Screening crystals that contain antimony for a target longitudinal speed of sound

The task is to find, among 10 crystals that contain antimony, a crystal whose longitudinal speed of sound is 4.54 km/s within 0.06 km/s. Each candidate is calculated in turn with PBEsol, using the unnamed plane-wave code. For each candidate the volume per atom has been calculated before, and the values are listed in the table.

| candidate | structure | volume per atom (Å³) |
|---|---|---|
| Al4SbAsP2 | R3m | 23.0 |
| In2SbAs | P3m1 | 31.3 |
| Ga6Sb2AsP3 | P3m1 | 23.2 |
| SnSb | rock salt | 28.2 |
| Al2GaInSbAs3 | Cm | 25.6 |
| AlIn2Sb3 | C222_1 | 32.6 |
| AlGa2In2Sb5 | I-4m2 | 31.0 |
| Al5Sb4As | I-4 | 27.8 |
| KSbO2 | R-3m | 16.4 |
| Ga7Sb6As | R3m | 27.7 |

For crystals that contain antimony, earlier results indicate that the longitudinal speed of sound is mostly lower where the volume per atom is larger. We let this steer the search.

1. For the first candidate, In2SbAs, we obtain a longitudinal speed of sound of 3.70 km/s.
2. Since the value is too low, we choose Al2GaInSbAs3, with a smaller volume per atom of 25.6 Å³, and obtain 4.69 km/s.
3. A linear estimate from the last two results points to a volume per atom of roughly 26.5 Å³. Among those not yet tried, Ga7Sb6As lies nearest with 27.7 Å³, and we obtain 4.16 km/s.

After three runs, the position is as follows. The search rule and the values already obtained place the wanted volume per atom between 25.6 Å³ and 27.7 Å³, yet no remaining candidate lies within those limits. The nearest we came was Al2GaInSbAs3, with 4.69 km/s.